Biaxial strain in the (001) plane at which GaBAs2 (P-4m2) attains the wanted mean nearest-neighbour distance

For GaBAs2 (P-4m2), the biaxial strain in the (001) plane giving a mean nearest-neighbour distance of 2.259 Å within 0.002 Å is located with PBE calculations in VASP 6.6.1. Runs are restricted to -2, -1, 0, +1 and +2 %, and no other settings can be used.

At 0 %, a value of 2.236 Å is obtained. It is known that stretching a crystal usually moves its atoms apart. With the current value too low, +1 % was therefore chosen next, and 2.247 Å was obtained. The linear estimate based on the last two runs is +2.1 %. Taking the nearest available setting, +2 %, yields 2.258 Å. The target of 2.259 Å is thus met within the tolerance, and the search is concluded after three runs.